Which of 10 films with (101) faces reaches an electron affinity of 3.43 eV, within 0.08 eV? To answer this, the electron affinity is computed with PBEsol in Quantum ESPRESSO 7.5 for one candidate at a time. The following table gives the mean nearest-neighbour distance of the candidates, taken from calculations made earlier.

```
candidate        crystal structure                     film  mean nearest-neighbour distance (Å)
ScAlN2(101)               I4_1/amd                    7.7 Å                                 1.97
InTe(101)                   I4/mcm                    5.4 Å                                 2.88
Sc2BiBrO4(101)              P4/mmm                    7.2 Å                                 2.09
Bi2SeO2(101)                I4/mmm                   11.1 Å                                 2.36
Li3Mg4AgN4(101)                  –  12 Å, Ag at the surface                                 2.11
HfO2(101)                 P4_2/nmc                    8.8 Å                                 2.08
KLi3Mg4N4(101)                   –   12 Å, K at the surface                                 2.14
Li3Mg4CuN4(101)                  –  12 Å, Cu at the surface                                 1.99
SrCu2S2(101)                I4/mmm                   10.7 Å                                 2.43
BaRu2As2(101)               I4/mmm                    3.9 Å                                 2.59
```

For films with (101) faces, a larger mean nearest-neighbour distance has mostly been found together with a larger electron affinity in earlier results. The search uses this to decide which candidate to calculate next. The first calculation, for Sc2BiBrO4(101), yields 2.60 eV. With the last result too low, Bi2SeO2(101) is chosen next for its larger mean nearest-neighbour distance of 2.36 Å. Its calculation gives 3.30 eV. The linear estimate from the last two results is a mean nearest-neighbour distance of about 2.41 Å. Among those left, SrCu2S2(101) lies closest (2.43 Å) and gives 3.80 eV. After three runs, the workflow stops without a crystal that meets the target of 3.43 eV. The results and the search rule both point to a mean nearest-neighbour distance between 2.36 Å and 2.43 Å, but no candidate left untried lies there. Of the crystals computed, Bi2SeO2(101) came nearest, with 3.30 eV.